## Tuning the mean nearest-neighbour distance of BaSc2TiO6 (R32) through the pressure

The aim of this part of the work was to locate the pressure for which the mean nearest-neighbour distance of BaSc2TiO6 (R32) equals 1.9900 Å within a tolerance of 0.0010 Å. The calculations were carried out with MACE-MPA-0 in MACE. Since runs are possible only at 0, 2.5, 5 and 10 GPa, the answer is restricted to these values.

The first calculation, at 0 GPa, gives 1.9954 Å. It is known that pressure usually brings the atoms closer together. As the current result was too high, this pointed to 5 GPa as the next setting, and the run there gave 1.9852 Å. From a linear estimate through the previous two runs, the target should lie at about 2.6 GPa. The closest setting that can be used is 2.5 GPa, and it gives 1.9902 Å. This is close enough to the target of 1.9900 Å to fall within the tolerance, which ended the search.

The table below lists all of the runs described above in the order in which they were performed.

| pressure (GPa) | mean nearest-neighbour distance (Å) |
|---|---|
| 0 | 1.9954 |
| 5 | 1.9852 |
| 2.5 | 1.9902 |